The aim was a band gap of 0.280 eV for GaIn3Se4 (P3m1), within 0.005 eV, by adjusting the biaxial strain in the (10-10) plane. All runs were PBE+D3(BJ) calculations in GPAW. Bear in mind that the only settings available for runs are -2, -1, 0, +1 and +2 %.

The first run, at −1 %, gave 0.235 eV.

This falls short of the target. With only one point it is unclear in which direction to move, so the next run was at −2 %, which gave 0.208 eV.

Fitting a straight line to the last two runs points to about +0.7 %. The run at +1 %, as close to that as the settings allow, gave 0.281 eV.

That falls within the tolerance, so no further runs were needed.

I've listed every run below in the order it was carried out.

| strain (%) | band gap (eV) |
|---|---|
| −1 | 0.235 |
| −2 | 0.208 |
| 1 | 0.281 |